The question is which of 15 crystals that contain hafnium has an elastic constant C13 of 139.09 GPa to within 4.00 GPa. The elastic constant C13 is obtained candidate by candidate from PET-OMat-S calculations in UPET.

We begin from the volumes per atom obtained in earlier calculations, shown for each candidate in the table that follows.

| candidate | volume per atom (Å³) |
|---|---|
| MgHfCu2O4 (P-6m2) | 12.333 |
| HfNb2WN2 (P4mm) | 13.593 |
| HfVCN (P4/mmm) | 10.776 |
| ZrHf4NbN6 (P3m1) | 11.633 |
| HfTi5Ga4 (P4/m) | 16.991 |
| Hf3V2CN4 (R-3m) | 10.676 |
| CaHfNi10 (P6/mmm) | 13.064 |
| Hf4NbC5 (I4/mmm) | 12.280 |
| HfTaSi2 (P4/mmm) | 18.022 |
| Hf3Nb3CN5 (P4mm) | 11.508 |
| HfTi3WC5 (R3m) | 10.703 |
| ZrHf6C4N3 (R3m) | 12.246 |
| HfTi2C2N (P-3m1) | 10.791 |
| HfNb2C (P6_3/mmc) | 16.348 |
| HfNbC2 (P4/mmm) | 11.925 |

For crystals that contain hafnium, earlier results indicate that the volume per atom and the elastic constant C13 mostly move in opposite directions, with a larger volume per atom going with a lower elastic constant C13. We let this guide the search.

Beginning with HfTaSi2, we find an elastic constant C13 of 41.07 GPa.

The result is too low, so we pick HfNbC2, which has a smaller volume per atom of 11.925 Å³. Its calculation gives 111.98 GPa.

The value is too low. A smaller volume per atom should help, so we take HfTi3WC5, whose volume per atom is 10.703 Å³, and obtain 156.56 GPa.

The linear estimate from the last two results is a volume per atom of roughly 11.182 Å³. Among those left, Hf3Nb3CN5, at 11.508 Å³, is nearest, and its calculation gives 135.61 GPa.

This crystal satisfies the target of 139.09 GPa, which ends the search.